## Adjustment of the strain along [11-20] under uniaxial stress to reach a chosen density for Ga2InN3 (P6_3mc)

Target: a density of 6.190 g/cm³ for Ga2InN3 (P6_3mc), within 0.005 g/cm³. The setting varied is strain along [11-20] under uniaxial stress, and each run is carried out with PET-OMat-S in UPET. No intermediate settings are available, as runs are limited to 0, +1, +2 and +3 %.

The first run, at 0 %, gives 6.226 g/cm³. Because stretching a crystal usually lowers its density and the current value is too high, the workflow selects +2 % as the next setting. It returns 6.162 g/cm³. A linear estimate from the last two results puts the target at roughly +1.1 %, so the next run is at +1 %. It gives 6.193 g/cm³. As this falls within the tolerance, the search is complete after three runs.